The question here is at which biaxial strain in the (001) plane the in-plane stress of Li3Ag2F5 (Immm) comes to −0.997 GPa, to within 0.200 GPa. Calculations with PET-MAD-S 1.6 in UPET 0.3.1 are used to find it. For this question, results are available only for -1.6, -0.8, +0.8 and +1.6 %.

The first run, at −1.6 %, gives −1.943 GPa. We know that more stretching needs more tensile stress. With the current value too low, this points to +0.8 % as the next setting, and the run there gives 0.940 GPa. A linear estimate from the last two runs points to about −0.81 %. The nearest setting we can use is −0.8 %, and it gives −0.912 GPa. This value is close enough to the target, so the search is finished.